## Gd2GaAu2P (P-6m2): pressure needed for a given mean nearest-neighbour distance

Looking for the pressure that gives Gd2GaAu2P (P-6m2) a mean nearest-neighbour distance of 2.705 Å (within 0.002 Å). Using PET-OMat-S in UPET 0.3.1. We can compute at 0, 2, 4, 6 and 8 GPa and at no other settings.

Run 1, at 0 GPa, gives 2.752 Å. 2 GPa is next, because pressure usually brings the atoms closer together and the value so far is too high. It gives 2.737 Å. By a straight line through the last two points, the target lies at about 6.3 GPa. The run at 6 GPa, the closest setting available, gives 2.714 Å. A line through the last two points hits the target near 7.6 GPa. Closest option is 8 GPa. Got 2.705 Å. This meets the target of 2.705 Å. Done after four runs.

The runs above, listed in order:

```
pressure (GPa)  mean nearest-neighbour distance (Å)
0                                             2.752
2                                             2.737
6                                             2.714
8                                             2.705
```